This workflow searches for the biaxial strain in the (001) plane that brings the minimum direct gap of Li6HS2I (C2) to 3.572 eV (tolerance 0.005 eV). Each run is a PBEsol+D3 calculation in SIESTA 5.4.2. The permitted settings are fixed at -3, -1.5, 0, +1.5 and +3 %, and no other values can be requested.

The first run, at 0 %, gives 3.614 eV. This is too high, and one run does not show which way to go, so a second run is made at +1.5 %. It gives 3.591 eV. Drawing a straight line through the two most recent points suggests about +2.7 %. The closest setting that can be used is +3 %, yielding 3.572 eV. That is within the tolerance of the target value, and no further runs are needed.